## Selecting from crystals that contain nickel a crystal with a wanted mean nearest-neighbour distance

Which of these 14 crystals that contain nickel reaches a mean nearest-neighbour distance of 2.3854 Å, within 0.0100 Å? Candidates are calculated singly with MACE-MPA-0 in MACE.

Each candidate's mean atomic mass is available from the start:

| candidate | structure | mean atomic mass (u) |
|---|---|---|
| PrNi2Sb2 | I4/mmm | 100 |
| Ti2Ni | antifluorite | 51 |
| VNiAs2 | Pmn2_1 | 65 |
| Zn2GaNi3 | P4/mmm | 63 |
| Co2Ni2Cu | Immm | 60 |
| MnFe2CoNi8 | Pmm2 | 58 |
| NiPdRh4S8 | F-43m | 60 |
| MnNiAuGe | F-43m | 96 |
| AlCoNi6 | P4/mmm | 55 |
| YNiBi | half-Heusler | 119 |
| NiIrSi4 | P4/mmm | 61 |
| FeCo2Ni4Ag | Pmm2 | 65 |
| Ni3Cu2Ag3Sn4 | P2/m | 92 |
| Ni6MoSi6 | P6/mmm | 47 |

Earlier results for crystals that contain nickel show mean atomic mass and mean nearest-neighbour distance mostly rising together: a higher mean atomic mass, a larger mean nearest-neighbour distance. The next candidate is chosen accordingly.

Calculating Co2Ni2Cu first yields a mean nearest-neighbour distance of 2.4837 Å.

Since the value is too high, Ni6MoSi6 follows, its mean atomic mass being lower at 47 u. It yields 2.3760 Å.

Its value matches 2.3854 Å within the tolerance, so this is the crystal looked for.